Calculations with r2SCAN+D4 in VASP determine the density of 13 crystals of two elements, one at a time, until one comes to 6.020 g/cm³, within 0.200 g/cm³.

Known values of the mean atomic mass for all candidates are given below.

| candidate | structure | mean atomic mass (u) |
|---|---|---|
| PbS | CsCl type | 119.6 |
| PdTe | WC type | 117.0 |
| TiN | rock salt | 30.9 |
| NbH | I4/mmm | 47.0 |
| La2O3 | P-3m1 | 65.2 |
| Y2Ge3 | P-6m2 | 79.1 |
| CoO | rock salt | 37.5 |
| AgRh | WC type | 105.4 |
| BP | zinc blende | 20.9 |
| Be2C | antifluorite | 10.0 |
| CdS | zinc blende | 72.2 |
| TiAl3 | I4/mmm | 32.2 |
| Ti3In | Fm-3m | 64.6 |

The choice among crystals of two elements is guided by earlier results. Within crystals of two elements, a higher mean atomic mass mostly comes with a higher density.

BP comes first and gives a density of 3.014 g/cm³.

The result falls short of the target. Ti3In, whose mean atomic mass is higher at 64.6 u, follows and gives 6.000 g/cm³.

This crystal satisfies the target, and no further candidates are needed.